Screening crystals with the zinc-blende structure for a wanted band gap

The task is to pick, from 10 crystals with the zinc-blende structure, a crystal whose band gap is 1.528 eV, within 0.060 eV. The band gap is computed with LDA in GPAW 26.7.0, one candidate after another. All structures used here come from an earlier relaxation with PBE.

As a guide, the mean atomic mass of all candidates is listed here.

| candidate | mean atomic mass (u) |
|---|---|
| GaSb | 95.7 |
| InAs | 94.9 |
| GaAs | 72.3 |
| AlN | 20.5 |
| InSb | 118.3 |
| GeSn | 95.7 |
| ZnTe | 96.5 |
| AlSb | 74.4 |
| ZnSe | 72.2 |
| InP | 72.9 |

Earlier results for crystals with the zinc-blende structure suggest that a higher mean atomic mass usually goes with a smaller band gap, and we use that to guide the choice. The first candidate is InAs, with a band gap of 0.000 eV. That is too low, so the next candidate should have a lower mean atomic mass: ZnSe, with 72.2 u. It gives 0.908 eV. Since the result is too low, I moved to a crystal with a lower mean atomic mass, namely AlN (20.5 u), which gives 3.188 eV. To sum up the three runs: the results and the search rule point to a mean atomic mass somewhere between 20.5 u and 72.2 u for the crystal we want. Looking through the candidates not yet tried, none has a mean atomic mass in that interval. The best result so far remains 0.908 eV, for ZnSe.